**Finding the share of Zn replaced by Mg at which Zn4CdTe5 (Cm) reaches a target lattice parameter b**

At which share of Zn replaced by Mg does the lattice parameter b of Zn4CdTe5 (Cm) reach 4.36 Å, within 0.01 Å? We answer this with PBEsol calculations in VASP 6.6.1. Only a fixed set of settings can be used. These are 0, 37.5, 50, 75 and 100 %.

The first run, at 37.5 %, gives 4.42 Å. The result is too high, and one run cannot tell us which way to move. At 0 % we get 4.36 Å. The value matches 4.36 Å within the tolerance, and no further run is needed.